### Finding the right share of Sb replaced by As for a chosen volume per atom in GaSb (zinc blende)

We look for the share of Sb replaced by As that gives GaSb (zinc blende) a volume per atom of 23.926 Å³, within 0.300 Å³. Each run is a PBE calculation in VASP 6.6.1. Runs were possible at a fixed set of settings only. These were 0, 25, 50, 75 and 100 %.

At 75 %, the calculation gives 25.269 Å³. The result is above the target. We need a second point to learn the direction. At 50 %, we get 26.819 Å³. A linear estimate puts the target at roughly 97 %. We try 100 %, the nearest setting, and get 23.748 Å³. That is within the tolerance, and the search ends.